The aim is to find, among 9 crystals that contain tin, one with a maximum zone-centre phonon frequency without LO shift of 232.2 cm⁻¹, within 20.0 cm⁻¹. Candidates are calculated one by one with r2SCAN in the unnamed code. From earlier calculations, the candidates have the following bulk moduli:

| candidate | structure | bulk modulus (GPa) |
|---|---|---|
| Si7Sn | Pm | 86 |
| CdSnO3 | R32 | 161 |
| Mg2SnSe3 | Immm | 60 |
| SiSnC2 | P3m1 | 173 |
| YSn3 | Cu3Au type | 63 |
| Nb2SnC | P6_3/mmc | 171 |
| MoSn2 | P6_222 | 136 |
| MgSnO3 | R-3 | 160 |
| BaCaSn2O6 | P4/mmm | 164 |

The choice draws on earlier results for crystals that contain tin: there, a higher bulk modulus usually comes with a higher maximum zone-centre phonon frequency without LO shift.

1. First calculated is MgSnO3: 639.9 cm⁻¹.
2. Too high, so the search moves to a lower bulk modulus and takes Si7Sn (86 GPa), which yields 502.5 cm⁻¹.
3. Above the target. Next is Mg2SnSe3, whose bulk modulus is lower at 60 GPa, giving 238.0 cm⁻¹.

This is the crystal the search was looking for.